# Which of the crystals of space group P2/m has the required Young's modulus

Given 12 crystals of space group P2/m, we look for one whose Young's modulus equals 105 GPa within 10 GPa, calculating candidates one by one with PET-OMat-S in UPET.

Values of formation energy for the candidates, known from earlier calculations, are given in the table.

| candidate | formation energy (eV/atom) |
|---|---|
| Al5Ni | -0.145 |
| Fe2CoPt | -0.054 |
| Zn2PbN2 | 0.498 |
| CoPdRu2Si8 | -0.326 |
| Y6ScInN8 | -1.536 |
| CrCoB8 | -0.180 |
| GeBiSbTe4 | 0.004 |
| TiWCN | -0.674 |
| HfCr2AlN4 | -0.958 |
| Mn4Fe3Pd3Pt2 | -0.086 |
| FeRuTe2Se2 | -0.255 |
| VMnB8 | -0.285 |

For crystals of space group P2/m, earlier results indicate that the Young's modulus is mostly lower where the formation energy is higher. The choice of candidates follows this trend.

The first candidate is VMnB8. Its Young's modulus comes out as 523 GPa. This result is too high. A crystal with a higher formation energy is tried next. That is Zn2PbN2, with a formation energy of 0.498 eV/atom. It gives 101 GPa. The search therefore ends with this crystal.